The task is to find the pressure at which the change in volume per atom of MnMoN2 (P-6m2) reaches -3.3 %, within 0.1 %. This is answered by calculations with PBEsol in the unnamed plane-wave code. Runs are possible at 3, 6, 9 and 12 GPa, and at no intermediate or other setting.

The initial calculation at 3 GPa yields -0.9 %.

The first run, at the extreme setting, gave a value that was too high, which leaves only one direction open. The run at 9 GPa comes next and yields -2.5 %.

A linear estimate from the last two results places the target at about 12.0 GPa. The closest setting available, 12 GPa, gives -3.3 %.

The result agrees with the target of -3.3 % within the tolerance, so the search is complete after three runs.

The following table records each of the runs described above, in the order in which they were made.

| pressure (GPa) | change in volume (%) |
|---|---|
| 3 | -0.9 |
| 9 | -2.5 |
| 12 | -3.3 |